Which of 11 crystals that contain tin has a formation energy of -0.611 eV/atom, within 0.080 eV/atom? To find out, we calculate the formation energy with MACE-MPA-0 in MACE, one candidate at a time. From previous calculations, the candidates have these values of mean nearest-neighbour distance:

| candidate | mean nearest-neighbour distance (Å) |
|---|---|
| Ge4SnS5 (I4/mmm) | 2.5565 |
| Sc2SiSnO7 (Cm) | 1.8345 |
| TiSnPb2O6 (P4/mmm) | 2.1526 |
| Pd6SiGeSn (P-6) | 2.5354 |
| TaSn2BiO6 (P4/mmm) | 2.2323 |
| SrSn2PbO6 (I-42m) | 2.1922 |
| Sn3PbTe4 (Pm-3m) | 3.2220 |
| SnPb4S5 (C2/m) | 2.9648 |
| GeSn3C2 (C222_1) | 2.2942 |
| NaLaSn2O6 (Pmm2) | 2.1568 |
| TaSnS4 (Cmmm) | 2.4713 |

Previous results give us a rule of thumb for crystals that contain tin. When their mean nearest-neighbour distance is larger, their formation energy is mostly higher too, and this guides the choice.

First up is Sn3PbTe4, and its formation energy is -0.338 eV/atom. The value lies above the target. A crystal with a smaller mean nearest-neighbour distance should help, so SnPb4S5 (2.9648 Å) is next, giving -0.513 eV/atom. The result is above the target, so we turn to a crystal with a smaller mean nearest-neighbour distance, namely Ge4SnS5 (2.5565 Å), which gives -0.236 eV/atom. Ge4SnS5 breaks the rule of thumb. Its result lies further from the target, which shows that the mean nearest-neighbour distance alone does not decide the outcome. Since the value is too high, TaSnS4 is taken next for its smaller mean nearest-neighbour distance of 2.4713 Å. The result is -0.566 eV/atom. With this result, the search is over: this is the crystal we wanted, found after four runs.